Adjusting pressure to reach a target volume per atom for Ti2SnPb3O9 (P4/mmm)

PBEsol calculations in VASP are used to find the pressure at which Ti2SnPb3O9 (P4/mmm) has a volume per atom of 11.9 Å³, to within 0.1 Å³. The available settings are 0, 3, 6 and 12 GPa, and no runs can be made at other values.

Run 1 at 0 GPa yields 12.6 Å³. The value so far is too high. Since pressure lowers the volume per atom, the next setting is 3 GPa, which gives 12.4 Å³. From a linear estimate, the target lies at about 10.5 GPa. Running the nearest setting, 12 GPa: 11.9 Å³. That lies close enough to the target of 11.9 Å³, and the search stops here after three runs.